Among 10 crystals that contain tungsten, we searched for one with a degree of spin polarisation near the Fermi level of 41 % to within 4 %. Each candidate was calculated in turn with r2SCAN as implemented in VASP 6.6.1.

Earlier calculations provide the mean nearest-neighbour distance for every candidate. These values are given in the following table.

```
candidate,mean nearest-neighbour distance (Å)
Sr2CuWO6 (Fm-3m),2.108
Co3Ni3PtW (P-4m2),2.537
TiAl3Co3W (R-3m),2.615
Co5IrWMo (Amm2),2.512
FeW3 (Fm-3m),2.692
Sr2CoWO6 (Fm-3m),2.109
Ti2Cu5AgW2 (P4mm),2.594
CoW (CsCl type),2.598
Co2RhW (P4/mmm),2.590
Sr2WMoO6 (Fm-3m),2.141
```

Earlier results for crystals that contain tungsten show that those with a larger mean nearest-neighbour distance mostly have a lower degree of spin polarisation near the Fermi level. This trend guides the choice of candidates.

For the first candidate, Ti2Cu5AgW2, the degree of spin polarisation near the Fermi level came out as 9 %. Since the value was below the target, we chose a crystal with a smaller mean nearest-neighbour distance. The choice was Co5IrWMo, at 2.512 Å, which gave 12 %. With the result below the target, we turned to Sr2WMoO6, whose mean nearest-neighbour distance of 2.141 Å is smaller. It yielded 43 %. It is therefore the crystal that was looked for. The search required three runs.